**AuPd2 (Cmcm): density as controlled by pressure**

Using PET-OMat-S in UPET 0.3.1, the pressure was adjusted from run to run to bring the density of AuPd2 (Cmcm) to 14.325 g/cm³, within 0.030 g/cm³. The available settings are limited to 0, 2, 4 and 8 GPa.

A first calculation at 0 GPa returns 14.047 g/cm³. The current value is too low, and pressure raises the density. The search therefore continued with 2 GPa, which produced 14.224 g/cm³.

Drawing a straight line through the last two results puts the target near 3.1 GPa. At 4 GPa, the nearest setting available, the value is 14.389 g/cm³. Neither 2 GPa nor 4 GPa gives a result within the tolerance, although 14.325 g/cm³ lies between them. Of the two, 4 GPa is nearer, with 14.389 g/cm³. A linear estimate between the two results puts the target at about 3.2 GPa.